Searching over biaxial strain in the (0001) plane for a target band gap in LaFe2BiO6 (R3)

Here we search for one setting. What biaxial strain in the (0001) plane brings the band gap of LaFe2BiO6 (R3) to 0.380 eV? We accept any result within 0.010 eV. The runs use the unnamed code with r2SCAN. The available settings are -1.6, -0.8, 0, +0.8 and +1.6 %. No values in between can be computed here.

We start at 0 %. The result is 0.441 eV. That is too high. One run does not tell us which way to go. So we make a second run, at −1.6 %. It gives 0.318 eV. Draw a straight line through the last two runs. It reaches the target at about −0.79 %. The nearest available setting is −0.8 %. It gives 0.382 eV. That meets the tolerance. No further runs are needed.